## Tuning the transverse strain of ScHf3 (P6_3/mmc) by strain along [0001] under uniaxial stress

At what strain along [0001] under uniaxial stress is the transverse strain of ScHf3 (P6_3/mmc) equal to 0.474 %, within 0.040 %? PET-OMAD-S calculations in UPET give the answer. The search is limited to -1.6, -0.8, +0.8 and +1.6 %, as runs at other settings are not possible.

The search starts at +0.8 %, with a result of -0.205 %.

So far the result is too low. Because a crystal that is stretched in one direction usually shrinks across it, the search moves to -1.6 %, which gives 0.455 %. Close enough to the target. Search finished after two runs.